Using PBE+D3(BJ) calculations in SIESTA 5.4.2, one crystal at a time, we look among 10 crystals of three elements for an elastic constant C44 of 9 GPa, within 1 GPa. The volume per atom of every candidate is already known from earlier calculations, and the values are collected in the following table.

| candidate | volume per atom (Å³) |
|---|---|
| SiSnC2 (P6_3mc) | 13.29 |
| ZnCdSe2 (P3m1) | 25.97 |
| RbLaCl4 (R-3m) | 31.10 |
| Cd2TeSe (P3m1) | 31.19 |
| Mg2AsCl (R3m) | 26.07 |
| Al2SbAs (P3m1) | 26.25 |
| BiSbSe3 (R3m) | 27.76 |
| CdZnS2 (P3m1) | 22.46 |
| MgGeN2 (R3m) | 12.27 |
| Cs3BrCl2 (P-6m2) | 43.63 |

For crystals of three elements, earlier results indicate that volume per atom and elastic constant C44 mostly run against each other. A larger volume per atom tends to mean a smaller value of elastic constant C44, and we let this steer the search.

1. Beginning with Al2SbAs, we find 26 GPa.
2. The value lies above the target, so the next candidate should have a larger volume per atom. We take Cd2TeSe, with 31.19 Å³, and obtain 9 GPa.

This is the crystal we were looking for, and it took two runs to find it.